## Finding the biaxial strain in the (001) plane that gives FeCoNiPt (Pmmm) a chosen density

For FeCoNiPt (Pmmm), the biaxial strain in the (001) plane is varied until the density reaches 12.360 g/cm³ within 0.020 g/cm³, with each run calculated by PET-OMat-S in UPET. At settings other than -1, 0, +1 and +2 %, no runs could be done.

The search begins at -1 %, and the result there is 12.481 g/cm³. Up to this point the value was too high. It is known that stretching a crystal usually lowers its density, so the search moved to +1 % and obtained 12.227 g/cm³.

A linear estimate based on the last two runs points to about 0.0 %. We therefore run at 0 %, the closest available setting, and obtain 12.349 g/cm³. This is within the tolerance, so the search ended after three runs.

The complete set of runs, in the order in which they were made, is shown in the table below.

```
strain (%)  density (g/cm³)
-1                   12.481
1                    12.227
0                    12.349
```